### Finding which of the crystals of space group R3m reach a wanted band gap

Among 11 crystals of space group R3m, a crystal with a band gap of 0.20 eV is sought, with a tolerance of 0.05 eV. Each candidate is calculated in turn, using LDA in Quantum ESPRESSO 7.5. Before these calculations, all structures were relaxed with PBEsol.

For all candidates, the mean atomic mass is known in advance. It is listed in the following table.

| candidate | mean atomic mass (u) |
|---|---|
| AlGaSbAs | 73.3 |
| In5As3P2 | 86.1 |
| ZrHf2Cr2N5 | 62.2 |
| InGaZnO4 | 44.8 |
| Ga4InSb5 | 100.3 |
| TiSiC2 | 25.0 |
| Y2Pd2SiTe | 91.1 |
| HfSiC2 | 57.6 |
| Mn2NiAuSb2 | 101.5 |
| CaAlInO4 | 35.1 |
| Al2Cu2Pt | 75.2 |

The choice of candidates rests on earlier results for crystals of space group R3m. In these, the band gap is mostly smaller where the mean atomic mass is higher.

The first calculation is for HfSiC2. It yields a band gap of 1.17 eV. The result is above the target. The next candidate, Y2Pd2SiTe, has a higher mean atomic mass of 91.1 u and gives 0.22 eV. This crystal is therefore the one that was sought.